Below, the biaxial strain in the (010) plane is varied for Mg2TiO4 (Imma) until its in-plane stress lies within 0.90 GPa of -4.92 GPa. The calculations were done in LAMMPS with rigid-ion Morse. Results can be looked up for the settings -3, -1.5, +1.5 and +3 %, but not for any intermediate setting.

Starting at -3 %, we obtain -9.35 GPa. At this point the result is too low. It is known that more stretching needs more tensile stress. The search therefore continues with -1.5 %, and the value becomes -4.54 GPa. Since this is within the tolerance, the search is complete.